Finding a crystal with a chosen ionisation energy among films with (11-20) faces

The question is which of 9 films with (11-20) faces has an ionisation energy of 4.717 eV, to within 0.040 eV. To answer it, we calculate the ionisation energy candidate by candidate, using PBE in VASP.

Here is the band gap for each candidate, as found in earlier calculations:

| candidate | crystal structure | film | band gap (eV) |
|---|---|---|---|
| Zn5Te2Se2S(11-20) | R3m | 8.3 Å | 1.74 |
| SiGe5C2(11-20) | – | 7 Å, Si at the surface | 0.22 |
| BeGeAs2(11-20) | R3m | 9.7 Å | 0.22 |
| InBP2(11-20) | R3m | 7.4 Å | 0.59 |
| ZnGeO3(11-20) | R-3 | 5.0 Å | 1.91 |
| CaAl2Si2(11-20) | P-3m1 | 4.2 Å | 0.74 |
| GaIn4Sb5(11-20) | R3m | 9.3 Å | 0.71 |
| Al2CS(11-20) | R3m | 13.8 Å | 0.87 |
| Cd2TeS(11-20) | R3m | 4.4 Å | 2.04 |

To choose well, we use what earlier results show for films with (11-20) faces, namely that a larger band gap mostly comes with a higher ionisation energy.

Our first candidate, Zn5Te2Se2S(11-20), gives 5.505 eV.

We are above the target, which points to a smaller band gap. The next candidate is CaAl2Si2(11-20), with a band gap of 0.74 eV, and it gives 4.396 eV.

The linear estimate from the last two results is a band gap of about 1.03 eV. Among those left, Al2CS(11-20) is nearest at 0.87 eV, and its result is 4.722 eV.

This crystal matches the target of 4.717 eV, so we are done after three runs.